At what pressure does the maximum zone-centre phonon frequency without LO shift of TiAl (P4/mmm) reach 320 cm⁻¹, within 2 cm⁻¹? Calculations with PBEsol in the unnamed code answer this. Calculations can be done for 0, 2, 4, 6 and 8 GPa and for no other setting.

At 6 GPa, the result is 339 cm⁻¹. The value is too high, and one point gives no direction. A second run at 4 GPa gives 329 cm⁻¹. The linear estimate from the last two runs is about 2.2 GPa. We take 2 GPa, the nearest available, and obtain 320 cm⁻¹. That is within the tolerance, so no further run is needed. Total: three runs.